**Searching for a wanted formation energy across crystals of four elements**

Among 14 crystals of four elements, we look for one whose formation energy comes to -2.0829 eV/atom, allowing 0.0900 eV/atom either way. We calculate the formation energy with PBEsol in VASP 6.6.1, one crystal at a time.

The table below lists the mean atomic mass of each candidate, which is already known:

```
candidate     structure  mean atomic mass (u)
YGaIn2O6             R3                 48.43
Ti3Pt3Si2Ge         P-6                 95.29
CaY2TeSe3            Pm                 83.20
YSc2InN4           Cccm                 43.71
Co2NiRu2Si10         Cm                 43.97
FeNi4Pd2Pt         Pmm2                 87.32
V2Mo2Si5Ge3        Amm2                 54.34
HfTi2NbO8          Imm2                 41.26
AlGaSbAs             Cm                 73.35
SrTiNi2Bi2          R3m                111.81
MnFe2Co2Ni7        Amm2                 57.95
ZrHf2Cr2N5          R3m                 62.22
Mg2GaCuS4         I-42m                 38.76
LaVN2F2            Imma                 42.64
```

Among crystals of four elements, a higher mean atomic mass mostly goes together with a higher formation energy, as earlier results show. This gives us a useful hint for choosing the next candidate.

The first candidate is Ti3Pt3Si2Ge. Its formation energy comes out as -0.9653 eV/atom. Since the value exceeds the target, the next candidate should have a lower mean atomic mass. The calculation for ZrHf2Cr2N5, whose mean atomic mass is 62.22 u, gives -1.3575 eV/atom. To bring the value down, a crystal with a lower mean atomic mass is needed. YSc2InN4, with a mean atomic mass of 43.71 u, gives -1.4230 eV/atom. The result is above the target. Moving to a lower mean atomic mass leads to HfTi2NbO8, whose mean atomic mass is 41.26 u. The calculation gives -3.1333 eV/atom. Too low. So the next pick has a higher mean atomic mass. LaVN2F2, with 42.64 u, gives -2.1344 eV/atom. This lies close enough to -2.0829 eV/atom, so the search ends with this crystal after five runs.